**Determination of the shear strain between [110] and [001] that sets the maximum zone-centre phonon frequency without LO shift of Sr2H2BrCl (P4mm)**

Calculations with PBEsol in VASP 6.6.1 determine which shear strain between [110] and [001] brings the maximum zone-centre phonon frequency without LO shift of Sr2H2BrCl (P4mm) to 932.8 cm⁻¹, within 0.6 cm⁻¹. Runs are possible only at the following settings: 0, +2.25, +4.5 and +6.75 %.

Run 1 is made at +4.5 %. Result: 939.5 cm⁻¹. Too high. A second run at 0 % is needed to see which way the value moves. It gives 933.1 cm⁻¹. The result matches 932.8 cm⁻¹ within the tolerance. The search ends here.